Tuning the volume per atom of ZrSnPb2O6 (Pmm2) by biaxial strain in the (001) plane

It is to be determined at which biaxial strain in the (001) plane the volume per atom of ZrSnPb2O6 (Pmm2) reaches 14.812 Å³, within 0.030 Å³. This is answered by calculations with SevenNet-l3i5+D3(BJ) in SevenNet. The available settings are limited to -1, 0, +1 and +2 %, and no runs are possible at other values.

A first calculation at 0 % yields 14.470 Å³. The value obtained so far is too low. Since stretching a crystal usually gives it more volume, the next run is made with +1 %, which gives 14.640 Å³. From a linear estimate based on the last two results, the target is expected near +2.0 %. The closest setting that can be used is +2 %, where 14.812 Å³ is obtained. The target is thereby met within the tolerance, so no further runs are made.

All runs described above are listed in the table below in the order in which they were carried out.

```
strain (%)  volume per atom (Å³)
0                         14.470
1                         14.640
2                         14.812
```